**A target band gap among films that contain gallium**

To find a band gap of 0.75 eV within 0.07 eV among 12 films that contain gallium, the candidates are calculated one by one with PBE in VASP 6.6.1. The mean nearest-neighbour distance of the candidates, as obtained in earlier calculations, is summarised in the following table.

| candidate | crystal structure | film | mean nearest-neighbour distance (Å) |
|---|---|---|---|
| Al3Ga2Sb5(11-20) | R3m | 8.8 Å | 2.68 |
| Ga3Ni2(0001) | P-3m1 | 14.8 Å | 2.45 |
| AlGa5N6(10-10) | P31m | 14.4 Å | 1.91 |
| Al3Ga2InSb6(100) | C2 | 13.3 Å | 2.70 |
| Ga2SbAs(010) | Pmc2_1 | 14.6 Å | 2.55 |
| GaBSb2(11-20) | R3m | 4.0 Å | 2.33 |
| GaBPN(11-20) | R3m | 8.0 Å | 1.73 |
| Ga2InAg3(100) | – | 7 Å, Ga at the surface | 2.93 |
| Ga2In3As5(100) | I-4m2 | 4.3 Å | 2.53 |
| AlGaInP3(010) | Imm2 | 4.0 Å | 2.35 |
| GaInSbP(11-20) | P3m1 | 8.5 Å | 2.52 |
| Al6Ga4Sb5As5(100) | – | 8 Å, Sb at the surface | 2.50 |

Among films that contain gallium, a larger mean nearest-neighbour distance mostly goes with a smaller value of band gap, according to earlier results. The search makes use of this.

Starting with AlGaInP3(010), the band gap is found to be 1.68 eV.

The result lies above the target. The search therefore moves to Al3Ga2InSb6(100), whose mean nearest-neighbour distance is larger at 2.70 Å, and obtains 0.72 eV.

The crystal therefore meets the requirement, and no further candidate is examined.